# Matching the maximum zone-centre phonon frequency without LO shift to a target across crystals of three elements

One of 14 crystals of three elements is wanted whose maximum zone-centre phonon frequency without LO shift is 351.1 cm⁻¹ within 10.0 cm⁻¹. The maximum zone-centre phonon frequency without LO shift comes from PBEsol runs in VASP, one crystal per run. The mean nearest-neighbour distance of each candidate is known from earlier calculations:

```json
[
  {"candidate": "LuTaO4", "structure": "I-4m2", "mean nearest-neighbour distance (Å)": 2.00},
  {"candidate": "Ga3AsP2", "structure": "I-4m2", "mean nearest-neighbour distance (Å)": 2.38},
  {"candidate": "Co4SiGe3", "structure": "R3", "mean nearest-neighbour distance (Å)": 2.33},
  {"candidate": "NbGaF8", "structure": "Cmmm", "mean nearest-neighbour distance (Å)": 1.85},
  {"candidate": "InBP2", "structure": "P-4m2", "mean nearest-neighbour distance (Å)": 2.17},
  {"candidate": "TaNbP2", "structure": "P4/mmm", "mean nearest-neighbour distance (Å)": 2.51},
  {"candidate": "Ta2MoN3", "structure": "P-6", "mean nearest-neighbour distance (Å)": 2.06},
  {"candidate": "Tl3SbO3", "structure": "R3m", "mean nearest-neighbour distance (Å)": 2.23},
  {"candidate": "BaAl2C2", "structure": "P-3m1", "mean nearest-neighbour distance (Å)": 2.27},
  {"candidate": "Be4TeSe3", "structure": "P-43m", "mean nearest-neighbour distance (Å)": 2.26},
  {"candidate": "MgTiS3", "structure": "R-3", "mean nearest-neighbour distance (Å)": 2.40},
  {"candidate": "ZnPbO2", "structure": "P4/nmm", "mean nearest-neighbour distance (Å)": 2.16},
  {"candidate": "Nb3CN2", "structure": "Amm2", "mean nearest-neighbour distance (Å)": 2.08},
  {"candidate": "ZrHgS3", "structure": "R-3c", "mean nearest-neighbour distance (Å)": 2.49}
]
```

The mean nearest-neighbour distance serves as a guide here, since earlier results for crystals of three elements show that a larger mean nearest-neighbour distance mostly comes with a lower maximum zone-centre phonon frequency without LO shift.

We start with Nb3CN2 and obtain 725.1 cm⁻¹. The result is above the target. We move to a larger mean nearest-neighbour distance and take TaNbP2 (2.51 Å), which gives 358.5 cm⁻¹. This is the crystal that was looked for. Total: two runs.